# Picking one of the crystals that contain calcium by its elastic constant C11

We have 12 crystals that contain calcium. We want one with an elastic constant C11 of 59 GPa, give or take 7 GPa. Each candidate is calculated separately with PET-MAD-S 1.6 in UPET.

From earlier calculations, we already know the mean nearest-neighbour distance of each candidate. Here they are.

| candidate | structure | mean nearest-neighbour distance (Å) |
|---|---|---|
| CaH2 | fluorite | 2.33 |
| CaO | rock salt | 2.40 |
| CaMoO3 | cubic perovskite | 2.13 |
| Ca2AuN | R3m | 2.60 |
| CaPb2SbP | P3m1 | 2.92 |
| CaHgH3 | R3c | 1.97 |
| CaInAs | P6_3/mmc | 3.05 |
| K2CaZnF6 | P4/mmm | 2.22 |
| NaCaLaCl6 | P312 | 2.77 |
| Ca4Li2ZnCd | R-3m | 3.26 |
| CaCd2P2 | P-3m1 | 2.69 |
| CaCu2 | I4/mmm | 2.63 |

We can lean on earlier results for crystals that contain calcium. In those, the elastic constant C11 is mostly lower where the mean nearest-neighbour distance is larger. So we pick candidates with that in mind.

1. The first candidate is Ca2AuN. Its elastic constant C11 comes out at 103 GPa.
2. That is too high. So we want a crystal whose mean nearest-neighbour distance is larger. We take CaCd2P2, with a mean nearest-neighbour distance of 2.69 Å. It gives 116 GPa.
3. The result for CaCd2P2 moved away from the target. That goes against the rule of thumb. So the mean nearest-neighbour distance is not all that matters. Since we are above the target, we choose a crystal with a larger mean nearest-neighbour distance. CaPb2SbP, at 2.92 Å, gives 62 GPa.

That is close enough to the target. This crystal is the one, and it took three runs to find.